A target band gap for SiGe (zinc blende) and the thickness of a hydrogen-capped film with (110) faces that yields it

Which thickness of a hydrogen-capped film with (110) faces gives SiGe (zinc blende) a band gap of 1.149 eV? A result within 0.060 eV counts as a hit. Runs are made with LDA in GPAW. The runs are limited to 3.9, 5.9, 7.8 and 9.8 Å.

A first run at 3.9 Å gives 2.077 eV.

The first run sits at one end of the available settings. Its value is too high. Settings on one side remain to be tried. Next comes 5.9 Å, with a result of 1.424 eV.

The result moved toward the target and stopped short. The next setting is 7.8 Å, further on. It yields 1.125 eV.

The tolerance is met. The search took three runs in total.